The aim is a lattice parameter b of 3.055 Å for TaNb4Ru5 (P2/m), within 0.002 Å, and the pressure needed for it is determined by calculation (PET-OMat-S, UPET). Runs are possible at 0, 2.5, 5 and 7.5 GPa and at no other settings.

A first run was made at 0 GPa, giving 3.077 Å.

It is known that pressure usually shortens the lattice parameters. As the current value is too high, 5 GPa is chosen for the next run, and a value of 3.055 Å is obtained.

As the target is reached within the tolerance, the search is stopped. Two runs were made in all.